The aim is the share of Ti replaced by Hf that brings the Debye temperature of TiB2 (P6/mmm) to 810.81 K within 30.00 K. The calculations use PBEsol in VASP. Calculations are available only at 0, 25, 50, 75 and 100 %.

The calculation at 100 %, the starting point, gives 726.61 K. At the extreme setting the first result was too low, which leaves settings on one side only. The next run, at 50 %, gave 876.97 K. A straight line through the last two runs reaches the target at about 72 %. The nearest available setting, 75 %, gives 790.16 K. This result lies within the tolerance, which ends the search after three runs.